Target: a density of 2.2 g/cm³, within 0.1 g/cm³. Candidates: 10 crystals that contain sodium. Method: PBE+D3(BJ) in VASP, one candidate per run. Each candidate's mean atomic mass is known in advance and listed below.

| candidate | structure | mean atomic mass (u) |
|---|---|---|
| NaH12BrO6 | P1 | 11 |
| NaCl | rock salt | 29 |
| Na2F | CdI2 type | 22 |
| Na2S | antifluorite | 26 |
| NaCN | Imm2 | 16 |
| NaBi | P4/mmm | 116 |
| Na2F | P3m1 | 22 |
| NaCl | P-1 | 29 |
| NaI | I4_1/amd | 75 |
| NaF | rock salt | 21 |

In earlier results for crystals that contain sodium, those with a higher mean atomic mass mostly have a higher density. The choice of candidate follows this trend.

The first run, on NaCN, yields 1.7 g/cm³. A higher mean atomic mass should raise the result, so Na2S (26 u) follows and gives 1.9 g/cm³. Since the result lies below the target, NaCl (P-1) comes next, with a higher mean atomic mass of 29 u. Its value is 2.2 g/cm³. This is the crystal the search was looking for.